Question: which of 12 crystals of space group Amm2 that contain oxygen has an effective electron mass of 0.77 mₑ, within 0.02 mₑ? We calculate the effective electron mass one candidate at a time, using r2SCAN in VASP. All calculations start from structures relaxed with PBEsol. Earlier calculations give the minimum direct gap of each candidate. The table below lists them.

| candidate | minimum direct gap (eV) |
|---|---|
| ZrHfPb2O6 | 2.63 |
| NbTlPb2O6 | 2.19 |
| La2YAlO6 | 3.61 |
| Ba2SrTi3O9 | 2.83 |
| SrHf2PbO6 | 4.02 |
| Sr2ZrHfO6 | 4.50 |
| ZrSnPb2O6 | 2.76 |
| ZnCdGe4O10 | 1.82 |
| ZrHfGe2O8 | 1.60 |
| MgZn2CdO4 | 1.14 |
| KSn2BiO6 | 2.94 |
| BaTi2PbO6 | 2.83 |

Earlier results for crystals of space group Amm2 that contain oxygen show a trend. Those with a larger minimum direct gap mostly have a larger effective electron mass. We use this to guide the choice.

First up is NbTlPb2O6, with an effective electron mass of 0.50 mₑ.

The result is below the target. The next candidate should have a larger minimum direct gap. We take La2YAlO6, whose minimum direct gap is 3.61 eV, and get 0.74 mₑ.

A straight line through the last two results puts the target at a minimum direct gap of about 3.79 eV. Of the remaining candidates, SrHf2PbO6 comes nearest (4.02 eV). It gives 0.77 mₑ.

The result is close enough to the target. So this crystal is the one we wanted.